Problem: at which biaxial strain in its plane does the minimum direct gap of GeBiSbTe4 (single layer) reach 0.50 eV, to within 0.01 eV? We answer this with PBE calculations in VASP 6.6.1. Keep in mind that calculations are available only at 0, +0.5, +1 and +2 %, so the answer has to be one of these settings.

Starting at +0.5 %, we find 0.54 eV. Since the result lies above the target and a single run shows no trend, we add a run at 0 %. It gives 0.57 eV.

Drawing a straight line through the last two results, we expect the target at about +1.17 %. The nearest setting we can use is +1 %, and it gives 0.50 eV. This meets the target of 0.50 eV within the tolerance, so no further runs are needed.